Which of 10 crystals of space group Cmc2_1 has a maximum zone-centre phonon frequency without LO shift of 887 cm⁻¹, within 30 cm⁻¹? To answer this, we calculate the maximum zone-centre phonon frequency without LO shift of one candidate after another with PBEsol in GPAW.

For all candidates, the mean atomic mass is known in advance. The values are as follows.

| candidate | mean atomic mass (u) |
|---|---|
| Si2P2S | 30.0 |
| Si2As2O | 44.4 |
| Ag2GeTe3 | 111.9 |
| Cs2S3 | 72.4 |
| Si2N2O | 20.0 |
| Ti2N2O | 27.9 |
| Na2Se3 | 56.6 |
| Ag2SnTe3 | 119.5 |
| Ag2SiTe3 | 104.4 |
| AlGa2As3 | 65.2 |

Earlier results for crystals of space group Cmc2_1 show that those with a higher mean atomic mass mostly have a lower maximum zone-centre phonon frequency without LO shift. This guides the choice of the next candidate. The first calculation, for Ag2GeTe3, yields a maximum zone-centre phonon frequency without LO shift of 230 cm⁻¹. This is too low, so a crystal with a lower mean atomic mass is taken next: Si2P2S, with a mean atomic mass of 30.0 u. It gives 512 cm⁻¹. Too low a value calls for a lower mean atomic mass. The next candidate is Si2N2O, at 20.0 u, and it yields 1053 cm⁻¹. A linear estimate from the last two results places the target near a mean atomic mass of 23.1 u. The closest remaining candidate is Ti2N2O, with 27.9 u. It yields 869 cm⁻¹. The result matches the target of 887 cm⁻¹ within the tolerance, so this is the crystal we were looking for.